## Ge5Se3S2 (C2/m): setting the lattice parameter b by varying the pressure

For Ge5Se3S2 (C2/m), the pressure is sought at which the lattice parameter b comes to 3.8912 Å (within 0.0020 Å). Calculations with r2SCAN in VASP were used for this. Runs can only be performed at the following settings: 0, 0.5, 1 and 1.5 GPa.

The initial run was done at 0.5 GPa and yields 3.9016 Å.

The value so far is too high. Since pressure usually shortens the lattice parameters, the next run uses 1 GPa, which gives 3.8920 Å.

That lies within the tolerance, and no further runs were needed.